Li8HfO6 (R-3): the biaxial strain in the (0001) plane required for a prescribed volume per atom

To determine at which biaxial strain in the (0001) plane the volume per atom of Li8HfO6 (R-3) comes to 9.245 Å³ (within 0.020 Å³), we performed a series of PBE calculations with VASP 6.6.1. Runs can be carried out only at -1, 0, +1 and +2 %, with no intermediate settings.

Starting at 0 %, we obtain 8.988 Å³. It is known that stretching a crystal usually gives it more volume. As the value reached so far is too low, the search moves to the side this points to, where +2 % gives 9.242 Å³. With this result inside the tolerance, the search stops, having taken two runs in total.